The question was which strain along [11-20] under uniaxial stress brings the band gap of CdH2O2 (P-3m1) to 2.11 eV, give or take 0.01 eV. I answered it with r2SCAN+rVV10 runs in VASP. We can only run it at 0, +1.5, +3 and +4.5 %.

First I tried 0 %. The result was 2.18 eV. My first run was at an end of the range. The value came out too high. That leaves settings on one side only, so I moved to +3 %. It gives 2.11 eV. This lies within the tolerance of the target. The search took two runs.